Out of 13 crystals that contain antimony, I wanted one whose bulk modulus came to 119.87 GPa within 1.00 GPa. I ran PET-MAD-S 1.6+D3(BJ) calculations in UPET, one candidate after another.

The volume per atom of each candidate was already known from earlier calculations:

```
candidate            volume per atom (Å³)
Ga3InSb4 (P-43m)                    29.91
CsHgSb (P6_3/mmc)                   39.71
Ga3In2SbAs4 (I-4m2)                 25.73
Sb6Te4Se4S (Cm)                     29.43
RuSb2 (Pnnm)                        21.19
ZnCdSb3I (Cc)                       30.74
NaHgSb (P6_3/mmc)                   28.59
BiSb3Te5Se (Cm)                     32.49
Ga2InSb3 (Cm)                       30.40
Bi2Sb2TeSe3S2 (Cm)                  28.09
SrCa2SbN (P4/mmm)                   24.09
Ga7InSb8 (P3m1)                     29.15
Al4SbAs3 (Amm2)                     24.15
```

In earlier results for crystals that contain antimony, the bulk modulus was mostly lower when the volume per atom was larger, which I used to pick the next candidate.

The search began with Ga7InSb8, for which I got 50.01 GPa. That was too low, so I took a crystal with a smaller volume per atom next: SrCa2SbN, with a volume per atom of 24.09 Å³. It gave 59.55 GPa. Too low, so I moved to a smaller volume per atom and tried RuSb2, whose volume per atom is 21.19 Å³. The result was 120.40 GPa. That was within the tolerance of the target, so this crystal was the one I was looking for.